Using HSE06+D3 in VASP, we calculate the effective hole mass of 12 crystals that contain selenium one at a time until one comes to 0.564 mₑ, within 0.050 mₑ. From earlier calculations, the candidates have these values of band gap:

\begin{tabular}{lr}
\hline
candidate & band gap (eV) \\
\hline
SnSe2 (P6\_3mc) & 1.258 \\
InSbSe (Pm) & 1.415 \\
In2Sb2SeS (Pm) & 1.486 \\
In2TeSe (P-3m1) & 0.968 \\
InBiSe3 (R3m) & 1.319 \\
In4Sb4SeS3 (Cm) & 1.485 \\
In4Sb4Se3S (Cm) & 1.454 \\
PH2SeC8F3 (P-1) & 2.128 \\
H4SeC7 (Pbca) & 3.433 \\
MoSe2 (R3m) & 1.472 \\
GaSe (P-6m2) & 1.909 \\
Sb6Te3Se4S2 (P-1) & 1.166 \\
\hline
\end{tabular}

In earlier results for crystals that contain selenium, candidates with a larger band gap have mostly had a larger effective hole mass, which points the search in a useful direction. We start with In2Sb2SeS, whose effective hole mass comes out as 0.799 mₑ. The result lies above the target. We therefore move to SnSe2, with a smaller band gap of 1.258 eV, and obtain 0.445 mₑ. Fitting a straight line to the last two results gives a band gap of about 1.335 eV for the target. The best match left is InBiSe3, with 1.319 eV, and it gives 0.569 mₑ. The search is therefore over: this crystal meets the requirement.